Here we search 14 crystals of two elements for an elastic constant C11 of 534 GPa, allowing 10 GPa either way. Every calculation is a PBE run in Quantum ESPRESSO 7.5, made for one candidate before moving on. From earlier calculations, the volume per atom of each candidate is already known, as listed below.

| candidate | volume per atom (Å³) |
|---|---|
| Li3Sb (Fm-3m) | 17.501 |
| Ge3C (P-4m2) | 17.502 |
| RbH (rock salt) | 27.670 |
| NbC (zinc blende) | 14.139 |
| InP (wurtzite) | 26.376 |
| WSn2 (P6_422) | 19.970 |
| GaRu (CsCl type) | 13.906 |
| CdO (zinc blende) | 17.052 |
| NbO (Pm-3m) | 12.646 |
| InN (zinc blende) | 16.135 |
| BeSe (wurtzite) | 17.366 |
| NbZn3 (Cu3Au type) | 15.198 |
| SiGe (P-6m2) | 21.936 |
| Ba2Si (antifluorite) | 42.412 |

Earlier results for crystals of two elements show that those with a larger volume per atom mostly have a lower elastic constant C11. We use this to guide the choice.

The first candidate is CdO, whose elastic constant C11 comes out at 103 GPa. Too low, so a smaller volume per atom is wanted. We take NbO (12.646 Å³), which yields 533 GPa. This is the crystal we were looking for, so the search ends here.